For PbSe (rock salt), the pressure is varied until the mean nearest-neighbour distance comes to 3.1066 Å within 0.0020 Å. Method: SevenNet-0, program: SevenNet. Calculations can be carried out at 0, 0.5, 1 and 1.5 GPa and at no other settings.

At 1.5 GPa, 3.0768 Å is obtained. Because pressure usually brings the atoms closer together, and the value obtained so far is too low, the search was moved to 1 GPa. This run gave 3.0877 Å. The linear estimate is about 0.13 GPa. Nearest setting: 0 GPa. Result: 3.1114 Å. The results at 0 GPa and 1 GPa bracket the target. 0.5 GPa, between them, gives 3.0992 Å. Neither 0 GPa nor 0.5 GPa gives a result within the tolerance, although the target of 3.1066 Å lies between their results and no setting exists between the two. Closest result: 3.1114 Å, for 0 GPa. The target would be reached at about 0.20 GPa on a straight line between the two results.